The question for this part of the work was which of 12 crystals that contain phosphorus reaches a volume per atom of 30.1 Å³, within 0.6 Å³. We answered it with PET-OMat-S+D3(BJ) calculations in UPET 0.3.1, one candidate after another. The mean atomic mass of every candidate is already known and is listed in the table below.

```json
[
  {"candidate": "Al2GaInSbAsP2 (Cm)", "mean atomic mass (u)": 62},
  {"candidate": "In12BiSb2As3P6 (P1)", "mean atomic mass (u)": 93},
  {"candidate": "Cd2AsP3 (C2)", "mean atomic mass (u)": 65},
  {"candidate": "Ga4In4Sb4AsP3 (P3m1)", "mean atomic mass (u)": 87},
  {"candidate": "B3AsP2 (Imm2)", "mean atomic mass (u)": 28},
  {"candidate": "Al2In2SbAsP2 (Pm)", "mean atomic mass (u)": 68},
  {"candidate": "In4SbAs2P (P-42m)", "mean atomic mass (u)": 95},
  {"candidate": "MgGeP2 (Pna2_1)", "mean atomic mass (u)": 40},
  {"candidate": "GaInP2 (R3m)", "mean atomic mass (u)": 62},
  {"candidate": "GaBP2 (R3m)", "mean atomic mass (u)": 36},
  {"candidate": "Sn2AsPCl2 (Pm)", "mean atomic mass (u)": 69},
  {"candidate": "Ga3In3Sb5P (P31m)", "mean atomic mass (u)": 99}
]
```

Among crystals that contain phosphorus, a higher mean atomic mass has generally gone together with a larger volume per atom in earlier results, so the search was steered accordingly.

We began with Ga4In4Sb4AsP3 and obtained a volume per atom of 27.5 Å³.

The result was too low. We therefore chose a candidate with a higher mean atomic mass, Ga3In3Sb5P with 99 u, and obtained 30.2 Å³.

This is the crystal that was sought, so the search ended here after two runs.